## SnSb2Te2Se2 (single layer): the strain along a shortest lattice vector under uniaxial stress that gives a chosen band gap

The band gap of SnSb2Te2Se2 (single layer) should reach 0.176 eV within 0.010 eV. The strain along a shortest lattice vector under uniaxial stress is varied to find the point. Method: r2SCAN, program: VASP 6.6.1. The available settings are 0, +0.8, +1.6 and +3.2 %. No others can be run.

Starting point: 0 %. Result: 0.408 eV. Run one was at an extreme setting. The value was above the target. Only one direction is left to search. +0.8 % was tried next. Result: 0.355 eV.

Drawing a straight line through the two latest runs points to about +3.50 %. So the next run is at +3.2 %, which gives 0.182 eV. This is within the tolerance. The search ends here.